### Which of the crystals that contain aluminium meets a band gap target

Of 10 crystals that contain aluminium, which reaches a band gap of 0.437 eV (tolerance 0.100 eV)? Each candidate is calculated in turn with WC in SIESTA 5.4.2. Before these calculations, each structure was relaxed with PBE.

The mean atomic mass is already known for each candidate:

| candidate | structure | mean atomic mass (u) |
|---|---|---|
| Y2AlN3 | P-3m1 | 41.1 |
| AlP | zinc blende | 29.0 |
| AlAsO4 | P3_121 | 27.7 |
| Al2In3As2P3 | R3m | 64.1 |
| ScAl2InO6 | R3 | 31.0 |
| GaAlSb2 | R3m | 85.1 |
| AlCuAg | I4mm | 66.1 |
| Al3Ga3SbAs5 | P3m1 | 65.5 |
| Ti3AlN4 | C2/m | 28.3 |
| LaAl4 | I4/mmm | 49.4 |

For crystals that contain aluminium, mean atomic mass and band gap have mostly moved in opposite directions in earlier results: a higher mean atomic mass, a smaller band gap. Candidates are picked accordingly.

Starting with AlCuAg, the band gap comes out as 0.000 eV. Being below the target, this result points to a crystal with a lower mean atomic mass. Al2In3As2P3, whose mean atomic mass is 64.1 u, gives 0.533 eV. That matches the target within tolerance. The search ends with this crystal.